Finding the biaxial strain in the (0001) plane at which CaCN2 (R-3m) has the required volume per atom

This section looks for the biaxial strain in the (0001) plane at which the volume per atom of CaCN2 (R-3m) is 14.577 Å³, within 0.030 Å³. All runs use PBEsol in Quantum ESPRESSO. Calculations can be carried out only at the following settings: -0.8, 0, +0.8 and +1.6 %.

The first run, at 0 %, gives 14.251 Å³.

So far the result is too low, and stretching a crystal usually gives it more volume. This points to +0.8 % as the next setting, which yields 14.418 Å³.

A straight line through the last two runs reaches the target at about +1.56 %. The nearest available setting is +1.6 %, which gives 14.585 Å³.

Here the result falls within the tolerance, which concludes the search.

All runs described above are listed below in the order in which they were made.

```
strain (%),volume per atom (Å³)
0,14.251
0.8,14.418
1.6,14.585
```